### Finding the biaxial strain in the (001) plane that gives LaH2 (fluorite) a chosen mean nearest-neighbour distance

The question now is at which biaxial strain in the (001) plane the mean nearest-neighbour distance of LaH2 (fluorite) reaches 2.4169 Å, to within 0.0005 Å. I answer it with PBEsol calculations in Quantum ESPRESSO. For this question I work with the settings -1.5, -1, -0.5 and 0 % only, because those are the ones at which a run can be done.

To start, I take 0 % and get 2.4234 Å.

Since the value is too high and stretching a crystal usually moves its atoms apart, I shift to -0.5 %. The result there is 2.4200 Å.

The linear estimate from the last two runs is about -0.96 %. The nearest setting I can use is -1 %, and there I obtain 2.4166 Å.

This is close enough. The answer is -1 %, where the value is 2.4166 Å.